Tuning the volume per atom of PaO2 (fluorite) by varying the share of O replaced by S

I wanted to know at which share of O replaced by S the volume per atom of PaO2 (fluorite) would come to 13.077 Å³, within 0.400 Å³. This was worked out with PBEsol calculations in the unnamed code. Calculations could be done only for the settings 0, 25, 50, 87.5 and 100 %, and no values between or beyond these were available.

A first run was made at 100 %. It gave 21.876 Å³.
With the first result too high at the outermost setting, only one direction was left to search. I then ran 87.5 %, and it gave 20.762 Å³.
The last two runs, joined by a straight line, pointed to about 1 %. Since the nearest available setting was 0 %, the run was made there. It gave 13.065 Å³.
The result was within the tolerance, and the search ended here after three runs.